At which pressure does the lattice parameter a of ZrTiS4 (P-4m2) come to 4.091 Å, within 0.007 Å? Calculations with LDA in VASP 6.6.1 answer this. Results are available for 0, 4, 8, 12 and 16 GPa, and nowhere in between.

Starting at 0 GPa gives a value of 4.244 Å. It is known that pressure usually shortens the lattice parameters. With the current value too high, the next setting is 8 GPa, and it gives 4.160 Å.

A linear estimate from the previous two runs gives about 14.6 GPa. Next comes 16 GPa, the nearest available setting, with 4.094 Å. That result is close enough to 4.091 Å, and the search stops after three runs.